The task is to find the biaxial strain in the (001) plane that brings the mean nearest-neighbour distance of SrTi2PbO6 (P4/mmm) to 2.115 Å within 0.002 Å. I use r2SCAN+rVV10 in VASP for each run. The settings available to me are -2, -1, 0, +1 and +2 %, and nothing in between.

A first run at +1 % yields 2.121 Å. So far the value is too high. From physics, stretching a crystal usually moves its atoms apart. I therefore continue with −1 %, and the result is 2.103 Å. The straight line through the last two runs crosses the target at about +0.3 %. I therefore calculate at 0 %, the nearest setting, which yields 2.115 Å. At 0 % I obtain 2.115 Å, which is close enough to 2.115 Å. The search took three runs.

The table below lists every run I made, in the order I made them.

```
strain (%)  mean nearest-neighbour distance (Å)
1                                         2.121
−1                                        2.103
0                                         2.115
```